Among 12 films with (100) faces, I looked for one with a minimum direct gap of 1.99 eV, give or take 0.07 eV. Each candidate was calculated separately with PBE in VASP 6.6.1.

These are the mean nearest-neighbour distance values from earlier calculations, one per candidate:

```
candidate        crystal structure   film  mean nearest-neighbour distance (Å)
Al2InAs2P(100)                Imm2  8.2 Å                               2.4472
LaNbSi2O8(100)               I-4m2  6.9 Å                               1.7388
SnPbSe2(100)                P4/nmm  4.3 Å                               2.8182
GaIn2Sb2As(100)               Imm2  8.9 Å                               2.6245
Ga5Sb4As(100)                 Imm2  8.7 Å                               2.5997
In3AsP2(100)                 I-4m2  8.5 Å                               2.5748
GaIn2AsP2(100)                Imm2  6.2 Å                               2.4612
Al2GaAs2P(100)               I-4m2  4.0 Å                               2.3699
Al3AsP2(100)                Pmn2_1  3.9 Å                               2.3263
SnPbTeS(100)                  Pmmn  4.4 Å                               2.7459
Na2TeO3(100)                  Pma2  5.3 Å                               2.1046
Zn4CdSe5(100)                I-4m2  8.2 Å                               2.4575
```

Earlier results for films with (100) faces show that a larger mean nearest-neighbour distance mostly goes with a smaller minimum direct gap, so that's a useful guide for picking the next candidate.

I started with Al2InAs2P(100), which gives 1.56 eV.

That's too low, so next is a crystal with a smaller mean nearest-neighbour distance: Al3AsP2(100), at 2.3263 Å. It gives 2.31 eV.

A straight-line fit to the last two points suggests a mean nearest-neighbour distance of about 2.3779 Å. That makes Al2GaAs2P(100) (2.3699 Å) the best remaining pick, and it comes out at 1.94 eV.

This crystal fits 1.99 eV, which means the search is over after three runs.